## Finding the strain along [010] under uniaxial stress that gives Cs2Tl2Br3Cl3 (Fmm2) a target volume per atom

This search aims to find the strain along [010] under uniaxial stress at which Cs2Tl2Br3Cl3 (Fmm2) attains a volume per atom of 35.820 Å³, to within 0.040 Å³, using PBEsol calculations in VASP. Because the runs could be performed only at -1.6, -0.8, 0, +0.8 and +1.6 %, the search for the wanted value is restricted to these settings.

At +0.8 %, the initial run gives 36.143 Å³. The value so far was too high. Because stretching a crystal usually gives it more volume, the next run used 0 %, which gave 35.962 Å³. A linear estimate from the last two runs points to about -0.63 %, so we run at -0.8 %, the closest available setting, and obtain 35.792 Å³. The value is therefore acceptable, and the search concludes after three runs in total.